Which biaxial strain in the (0001) plane gives Zr4Ti2NbN7 (R-3m) the volume per atom we want

For Zr4Ti2NbN7 (R-3m), I searched for the biaxial strain in the (0001) plane that gives a volume per atom of 11.283 Å³, within 0.010 Å³. The runs used PBE in VASP. The runs are limited to -1, -0.5, 0, +0.5 and +1 %.

I started at 0 %. That gives 11.224 Å³. The current value is too low. The relevant fact here is that stretching a crystal usually gives it more volume. Following it, the next setting is +1 %. That run gives 11.346 Å³.

From the last two runs, a linear estimate gives about +0.48 %. The closest available choice is +0.5 %. The result there is 11.285 Å³. This is close enough to 11.283 Å³. The search ends after three runs.